Calculations with r2SCAN in VASP serve to find the biaxial strain in the (0001) plane at which the mean nearest-neighbour distance of Ga (R-3m) equals 2.5105 Å within 0.0010 Å. No settings other than -2.25, -1.5, -0.75 and 0 % were accessible to the calculations.

A first calculation at 0 % gives 2.5176 Å.

It is known that stretching a crystal usually moves its atoms apart. As the current value is too high, the next run uses −0.75 % and gives 2.5111 Å. The result meets the target of 2.5105 Å within the tolerance, so the search stops here.